Selecting among crystals that contain gallium by band gap

The task is to find which of 13 crystals that contain gallium has a band gap of 4.65 eV, within 0.20 eV. The band gap is computed with HSE06 in the unnamed code, one candidate at a time. Structural relaxation was done separately, with r2SCAN, ahead of the calculations reported here. The mean atomic mass is already known for every candidate and is listed below.

```
candidate	mean atomic mass (u)
AgGaS2 (I-42d)	60.43
GaAs (Pa-3)	72.32
GaAs (zinc blende)	72.32
LiGaSeS (I2_12_12_1)	46.92
Zr2GaSb3 (P-4m2)	102.91
GaAgO2 (I-42d)	52.40
Ga2O3 (R-3c)	37.49
Ga4SbAs2P (R3m)	72.68
TaNbGa2O8 (Cm)	45.11
GaRu3Ge2 (P-6m2)	86.37
Ga5InAs6 (P3m1)	76.08
LaGa2BiO6 (I-42m)	58.33
Ga6As5P (Cm)	68.66
```

Earlier results for crystals that contain gallium show that those with a higher mean atomic mass mostly have a smaller band gap. We use this to guide the choice of the next candidate.

1. We start with AgGaS2. It gives 2.25 eV.
2. Since the value is too low, the next choice is Ga2O3, whose mean atomic mass of 37.49 u is lower. It yields 4.63 eV.

This crystal meets the target of 4.65 eV within the tolerance, so it is the one we were looking for, found after two runs.